You wanted to know what share of N replaced by As brings the lattice parameter c of Ga3AlN4 (Pm) to 6.173 Å, give or take 0.070 Å. I ran PBEsol calculations in VASP 6.6.1 to find out. The set-up only allows runs at 0, 25, 50, 75 and 100 %, so I can't check any intermediate values.

At 100 %, the starting point, the result was 6.921 Å.

The first run used a setting at one end of the range, and its result was too high. That leaves only the settings on one side, so I tried 75 % next, which gave 6.589 Å.

Going by a straight line through the two most recent runs, the target should lie near 44 %. I used the nearest available setting, 50 %, which gave 6.206 Å.

That falls within the tolerance, so no further runs were needed.